### Lattice parameter c of Cr5Te8 (P-3m1) as a function of pressure

We determine, with PBE in VASP 6.6.1, the pressure at which Cr5Te8 (P-3m1) attains a lattice parameter c of 6.10 Å to within 0.01 Å. The accessible settings are restricted to 0, 0.5, 1 and 2 GPa.

The first run, at 1 GPa, gives 5.93 Å.

The result so far is too low. Given that pressure usually shortens the lattice parameters, 0.5 GPa is run next and yields 6.10 Å.

This is within tolerance, and the search ends.